At which biaxial strain in the (100) plane does the density of LiBiO2 (P4mm) reach 7.03 g/cm³, within 0.01 g/cm³? Calculations with MACE-MPA-0+D3(BJ) in MACE are used to find out. Runs can be done only at 0, +1.5, +3 and +4.5 %, and at no other settings.

We start at 0 %, which gives 7.16 g/cm³.
+1.5 % comes next, because the value is too high and stretching a crystal usually lowers its density. This run gives 7.09 g/cm³.
By a linear estimate from the last two points, the target sits at about +2.8 %. The run at +3 %, the closest available, gives 7.03 g/cm³.
This result is within tolerance, and the search is done.

The table below lists every run described above, in the order in which it was made.

| strain (%) | density (g/cm³) |
|---|---|
| 0 | 7.16 |
| 1.5 | 7.09 |
| 3 | 7.03 |